## Tuning the strain normal to the plane of Pt2SiSn (Pmn2_1) by biaxial strain in the (001) plane

Goal: the biaxial strain in the (001) plane at which the strain normal to the plane of Pt2SiSn (Pmn2_1) reaches -2.1 %, within 0.2 %. Calculations use PET-OMAD-S in UPET. Calculations can be done for -2, -1, +1 and +2 % and for no other settings.

The search starts at +1 %, which gives -1.1 %. Current value: too high. Since a crystal that is stretched in a plane usually gets thinner across it, the search moves toward +2 %. The run at +2 % gives -2.2 %.

The target was -2.1 %. This result is within the tolerance. No further runs are needed. Between the runs, interpolation gives about +1.91 % for exactly -2.1 %.